At which biaxial strain in the (001) plane does the volume per atom of LuFe2O4 (C2/m) reach 12.092 Å³, within 0.020 Å³? We answer this with calculations using PBE in VASP. Settings in between cannot be run. The allowed settings are -2, -1, 0, +1 and +2 %.

At 0 %, the first run gives 12.181 Å³.

The last result was too high. The next step follows from the fact that stretching a crystal usually gives it more volume. We therefore try −1 %. The run gives 12.100 Å³. This result matches 12.092 Å³ within the tolerance. So the search is complete.